Picking out a crystal of wanted mean nearest-neighbour distance from crystals with the half-Heusler structure that contain tin

Target: a mean nearest-neighbour distance of 2.702 Å, within 0.009 Å, from a pool of 12 crystals with the half-Heusler structure that contain tin. Each run covers one candidate, using LDA in Quantum ESPRESSO. Below, every candidate appears with its known mean atomic mass.

| candidate | mean atomic mass (u) |
|---|---|
| ZrPdSn | 105.5 |
| ScAuSn | 120.2 |
| TaCoSn | 119.5 |
| ScAgSn | 90.5 |
| ScCuSn | 75.7 |
| HfPdSn | 134.5 |
| ZrNiSn | 89.5 |
| HfNiSn | 118.6 |
| TiNiSn | 75.1 |
| HfPtSn | 164.1 |
| VCoSn | 76.2 |
| NbCoSn | 90.2 |

Guiding the search is a trend seen earlier in crystals with the half-Heusler structure that contain tin, whose members with a higher mean atomic mass mostly show a larger mean nearest-neighbour distance.

A first run on VCoSn yields 2.458 Å. With the result too low, we turn to HfPdSn, which has a higher mean atomic mass (134.5 u). Result: 2.701 Å. The search is therefore over: this crystal meets 2.702 Å.